We wanted to find the biaxial strain in its plane at which the ionisation energy of CrGeTe3 (single layer) came to 5.232 eV, within 0.040 eV, and answered this with r2SCAN calculations in GPAW 26.7.0. We took the crystal structures as previously relaxed with PBEsol. Only -2.4, -1.2, 0, +1.2 and +2.4 % were open to calculation, so the answer had to be chosen from among these values.

We began at 0 % and obtained 5.084 eV. The value was too low. Since one run could not tell us the direction, we tried +1.2 % next and obtained 5.253 eV. This fell within the tolerance, so the search was complete after two runs. Between the runs, interpolation gave about +1.05 % as the setting for exactly 5.232 eV.